Here the task is to tune the share of La replaced by Y until the density of LaN (rock salt) is 6.05 g/cm³, within 0.05 g/cm³. The runs are done with PBE in Quantum ESPRESSO 7.5. The available runs cover 0, 25, 50, 75 and 100 %, and no other settings.

At 0 %, the first calculation gives 6.78 g/cm³. Our first run sat at the end of the range of settings, and its value came out too high. Only settings on one side remain, so we try 50 % next, which gives 6.31 g/cm³. From a straight line through the last two points, the target should lie near 78 %. The closest setting we can use is 75 %, and there the result is 6.06 g/cm³. The result is within the tolerance, and the search is finished after three runs.